Question: at which biaxial strain in the (100) plane does the band gap of ZrHfO4 (Pc) reach 3.854 eV, within 0.010 eV? We answer this with LDA calculations in GPAW. The list of possible settings is fixed: -2, -1, 0, +1 and +2 %. Runs at other settings are not possible.

Starting point: 0 %. This gives 3.735 eV.

This is too low. One run does not show which way to go, so we try +1 % next. It gives 3.704 eV.

Wrong direction. A run at -2 %, on the other side, gives 3.857 eV.

The result falls within the tolerance. The search is done, with three runs in total.

For exactly 3.854 eV, interpolation gives a setting of about -1.95 %.